The question here is which of 13 crystals with the rock-salt structure reaches an effective hole mass of 0.241 mₑ, give or take 0.020 mₑ. We calculated the effective hole mass one candidate at a time, using LDA in Elk. All crystal structures come from an earlier relaxation with r2SCAN. The table below lists the minimum direct gap of each candidate, taken from earlier calculations.

```
candidate	minimum direct gap (eV)
CaS	2.981
TlF	1.877
CaSe	2.835
NaBr	3.837
InF	0.838
SrS	2.770
AgCl	2.764
MgSe	2.303
SrSe	2.648
CsF	5.468
AgBr	2.236
CsH	1.957
MgS	3.522
```

For crystals with the rock-salt structure, a larger minimum direct gap usually goes along with a larger effective hole mass, based on earlier results. This helped us choose the next candidate.

First we calculated CaS: 0.473 mₑ.

Since this is too high, the next candidate should have a smaller minimum direct gap. We chose MgSe (2.303 eV) and got 0.332 mₑ.

Following a straight line through the last two points, the target should be at a minimum direct gap of roughly 1.865 eV. TlF (1.877 eV) is the closest remaining candidate, and it gives 0.459 mₑ.

With TlF the value moved the wrong way, even though the rule of thumb said otherwise. The minimum direct gap alone does not settle it, so we went on. To bring the value down, the next choice has a smaller minimum direct gap: InF, with 0.838 eV, giving 0.227 mₑ.

That is close enough, so this is the one.